## Target lattice parameter a of Ge3SnTe4 (Pmmm) and the corresponding pressure

For Ge3SnTe4 (Pmmm), the pressure that brings the lattice parameter a to 4.288 Å within 0.003 Å was sought through calculations with MACE-MPA-0 in MACE 0.3.16. No settings other than 0, 0.5, 1 and 2 GPa can be used in the calculations.

Initially, a value of 4.306 Å was obtained at 0 GPa. The result up to this point was too high. This, together with the fact that pressure usually shortens the lattice parameters, led to 1 GPa being calculated next, and 4.275 Å was obtained. A linear estimate from the last two runs places the target near 0.58 GPa. The run was made at 0.5 GPa, the closest setting available, and gave 4.290 Å. The value agrees with the target of 4.288 Å within the tolerance, and the search was therefore stopped after three runs.